The target is a band gap of 3.09 eV, with a tolerance of 0.10 eV. There are 9 crystals with the wurtzite structure to choose from. We calculate them one at a time, with G0W0@PBEsol in VASP. Keep in mind how the structures were prepared. They were relaxed earlier with PBEsol. Each candidate has a known mean atomic mass. The following table lists them.

| candidate | mean atomic mass (u) |
|---|---|
| GaP | 50.3 |
| ZnTe | 96.5 |
| MgS | 28.2 |
| AgH | 54.4 |
| LiBr | 43.4 |
| GeC | 42.3 |
| BeTe | 68.3 |
| BeS | 20.5 |
| BAs | 42.9 |

We can use earlier results for crystals with the wurtzite structure. In these, a higher mean atomic mass usually comes with a smaller band gap. So the mean atomic mass helps us choose.

The search starts at AgH. There the band gap is 1.39 eV.

This falls short of the target. Next we look for a lower mean atomic mass. We take GeC, whose mean atomic mass is 42.3 u. It yields 3.14 eV.

So this crystal matches the target of 3.09 eV. We can stop the search now.